**Reaching a set volume per atom in Co5Pd2 (R-3m) by adjusting the share of Pd replaced by Ag**

This section searches for the share of Pd replaced by Ag at which Co5Pd2 (R-3m) has a volume per atom of 13.13 Å³, within 0.04 Å³. The runs use MACE-MPA-0 in MACE. At present, the runs are limited to 0, 25, 50, 75 and 100 %.

A first calculation at 0 % yields 12.40 Å³. Starting from an end of the range produced a value that was too low, so all remaining candidates lie on one side. Next in line is 25 %, with a result of 12.58 Å³. Still short of the target, though in the right direction. Going on to 50 % gives 12.76 Å³. Since the direction was right but the step too small, 75 % comes next, with 12.95 Å³. By a linear estimate from the last two runs, the target lies at about 99 %. Running at 100 %, the nearest available setting, gives 13.15 Å³. This is within the tolerance, so the search ends here.